Aim: find the pressure at which Li2La2Ti3O10 (I4/mmm) has a density of 5.459 g/cm³ (tolerance 0.030 g/cm³). Method: PBEsol, run in VASP. The available settings are 0, 4, 8 and 12 GPa. No runs are possible between or beyond them.

Starting at 0 GPa gives 5.118 g/cm³. The result is too low, and pressure raises the density. Moved to 8 GPa accordingly, which gives 5.472 g/cm³.

That meets the target of 5.459 g/cm³ within tolerance. No further runs needed. The runs, interpolated, would give exactly 5.459 g/cm³ at about 7.71 GPa.